Picking out a crystal with the right net spin moment per atom from films with (100) faces that contain platinum

Among 12 films with (100) faces that contain platinum, we look for one whose net spin moment per atom comes to 1.3 μB, allowing 0.1 μB either way. We calculate the net spin moment per atom with PBEsol in VASP, one crystal at a time. The following table gives one value per candidate: its mean nearest-neighbour distance, as found in earlier calculations.

\begin{tabular}{lrrr}
\hline
candidate & crystal structure & film & mean nearest-neighbour distance (Å) \\
\hline
NiPdPt3(100) & – & 8 Å, Ni at the surface & 2.58 \\
FeNi2Pd2Pt(100) & C2 & 4.3 Å & 2.49 \\
Ni3Pd2Pt(100) & – & 13 Å, Pt at the surface & 2.52 \\
Fe3Ni2Pt(100) & C2/m & 15.3 Å & 2.46 \\
FeNi3Pt(100) & – & 7 Å, Pt at the surface & 2.42 \\
CoNiPt(100) & P4/nmm & 3.9 Å & 2.38 \\
Zr3TiZnPt(100) & – & 11 Å, Ti at the surface & 2.70 \\
Co4NiPt2(100) & C2/m & 4.2 Å & 2.37 \\
Co2NiPt3(100) & C2/m & 6.5 Å & 2.56 \\
AlCo2Pt(100) & I4/mmm & 5.5 Å & 2.51 \\
Ni4Pt(100) & C2/m & 3.6 Å & 2.40 \\
Ni6Pt(100) & C2/m & 5.0 Å & 2.41 \\
\hline
\end{tabular}

When we choose among the candidates, a pattern from earlier results helps. In films with (100) faces that contain platinum, those with a larger mean nearest-neighbour distance mostly have a smaller net spin moment per atom.

We start with Zr3TiZnPt(100), whose net spin moment per atom comes out as 0.1 μB.

Since the value is too low, a crystal with a smaller mean nearest-neighbour distance is chosen next. This is FeNi3Pt(100), with 2.42 Å, and it gives 1.0 μB.

Too low. So the next pick has a smaller mean nearest-neighbour distance. Co4NiPt2(100), with 2.37 Å, gives 1.3 μB.

We can stop here: this crystal meets the target of 1.3 μB.